### Finding the right biaxial strain in the (001) plane for a chosen minimum optical phonon frequency in TiAu2 (I4/mmm)

We look for the biaxial strain in the (001) plane that gives TiAu2 (I4/mmm) a minimum optical phonon frequency of 117.28 cm⁻¹, within 0.50 cm⁻¹. Each run is a PBEsol calculation in VASP. Runs were possible at a fixed set of settings only. These were -0.8, 0, +0.8 and +1.6 %.

The first run is at 0 %. It gives 120.24 cm⁻¹.
That is too high. One run does not show which way to go, so we try −0.8 %. It gives 123.05 cm⁻¹.
A straight line through the last two runs hits the target at about +0.84 %. The nearest available setting is +0.8 %. It gives 117.14 cm⁻¹.
That is within the tolerance, and the search ends.